### Matching a wanted band gap in Si2GeO6 (C2) by changing the strain along [100] under uniaxial stress

The task is to find the strain along [100] under uniaxial stress at which Si2GeO6 (C2) has a band gap of 7.892 eV, within 0.004 eV. I use GLLB-SC calculations in GPAW for it. These values use structures that I first relax with PBE. I can run the calculations at -1.5, -0.75, 0, +0.75 and +1.5 % and at no other settings.

My first run is at +1.5 %. It gives 7.808 eV. A value below the target came from the very first run, which used an extreme setting. Only the settings on the opposite side are left, and +0.75 % is tried next, giving 7.831 eV. The linear estimate from the last two runs puts the target at about -1.24 %. At -1.5 %, the closest setting I can use, the value is 7.891 eV. This meets the target 7.892 eV within the tolerance, so no further runs are needed.

You can find every run from above in this table, kept in the order in which I made them.

| strain (%) | band gap (eV) |
|---|---|
| 1.5 | 7.808 |
| 0.75 | 7.831 |
| -1.5 | 7.891 |